Which of 13 crystals that contain magnesium has a Young's modulus of 59.1 GPa within 5.0 GPa? To answer this, the Young's modulus was calculated candidate by candidate using MACE-MPA-0 in MACE 0.3.16.

The candidates and their volumes per atom, as obtained in earlier calculations, are as follows.

```
candidate   structure  volume per atom (Å³)
LaMgNO         P4/mmm                15.033
MgZn5Se6           Cm                24.358
Mg2AgBiO4      Pmc2_1                14.049
Sr2MgWO6        Fm-3m                12.942
MgCdSn2O6          R3                12.509
MgZnCdO3         Imm2                13.710
Ba2Mg          I4/mcm                50.416
Mg2ScAl3O8       R-3m                10.345
Mg6CdS7          R-3m                18.208
MgSiAs2         I-42d                24.041
Sr2MgMoO6       Fm-3m                12.810
MgGa2O4           R3m                10.646
Mg2Pb3SeS4        R3m                23.960
```

Among crystals that contain magnesium, a larger volume per atom has mostly gone with a lower Young's modulus in earlier results, and the selection was made accordingly. The first candidate is Sr2MgWO6, with a Young's modulus of 196.8 GPa. The result is too high. The next candidate, MgSiAs2, has a larger volume per atom (24.041 Å³) and gives 67.4 GPa. From a straight line through the previous two results, the target corresponds to a volume per atom of about 24.753 Å³. MgZn5Se6, at 24.358 Å³, is nearest among those left. Its result is 60.6 GPa. With this result within the tolerance, the search is complete. It required three runs.